Calculations with MACE-MPA-0 in MACE 0.3.16, one candidate at a time, are used to find which of 8 crystals of space group P4/mmm that contain palladium has a bulk modulus of 85.00 GPa, within 3.00 GPa. From earlier calculations we already know the formation energy of every candidate. These values are collected in the following table.

```
candidate,formation energy (eV/atom)
PdIr,0.196
Au6PdPt,-0.020
Fe3Pd4Pt,-0.094
HfTiZnPd,-0.364
MnFe2Pd9,-0.152
MgTiPd2,-0.641
NiPd,0.033
Fe6CoPd5,-0.023
```

For crystals of space group P4/mmm that contain palladium, earlier results suggest that the bulk modulus tends to be higher when the formation energy is higher. We let this guide the search. For the first candidate, MnFe2Pd9, we obtain a bulk modulus of 159.78 GPa. Since the value is too high, we look for a lower formation energy. MgTiPd2, at -0.641 eV/atom, gives 84.48 GPa. This crystal meets the requirement, and we stop here after two runs.